Candidates among crystals that contain cobalt for a specified density

This brief looks among 9 crystals that contain cobalt for one with a density of 7.39 g/cm³, with a tolerance of 0.30 g/cm³. Runs use PET-OMat-S in UPET, one candidate at a time.

The table shows the mean atomic mass, which is known for all candidates.

```
candidate	structure	mean atomic mass (u)
Co3NiRuSi10	Cm	41
Al6CoAg4Pt	P4/mmm	71
Fe4Co3Ni	P4/mmm	57
CoNi2Pd	C2/m	71
MnCoPt6	P4mm	161
CaCoNiAs2	I-4m2	62
AlCoAgIr	F-43m	97
ScCo3C	Pm-3m	47
Co3Ni2Pt3	Pmm2	110
```

For crystals that contain cobalt, earlier results show mean atomic mass and density mostly rising together: a higher mean atomic mass usually means a higher density. I pick candidates accordingly. Starting with CaCoNiAs2, I obtain 6.15 g/cm³. Too low. I pick Al6CoAg4Pt, with a higher mean atomic mass of 71 u, and get 7.54 g/cm³. That puts it within the tolerance of the target, so this is the crystal sought, found after two runs.